GLLB-SC calculations in GPAW are used to find at which biaxial strain in the (0001) plane the minimum direct gap of BeTe (wurtzite) equals 3.907 eV, within 0.020 eV. Before these calculations, all structures were relaxed with PBE. The accessible settings are limited to -1.5, -0.75, 0, +0.75 and +1.5 %, and no intermediate values can be run.

The first run, at 0 %, gives 3.983 eV. To find the direction, a second run is made at -0.75 %, because the first value is too high. The result is 4.064 eV.

Drawing a straight line through the last two results points to about +0.70 %. At +0.75 %, the nearest setting available, the result is 3.902 eV. This is within the tolerance of the target, and the search ends.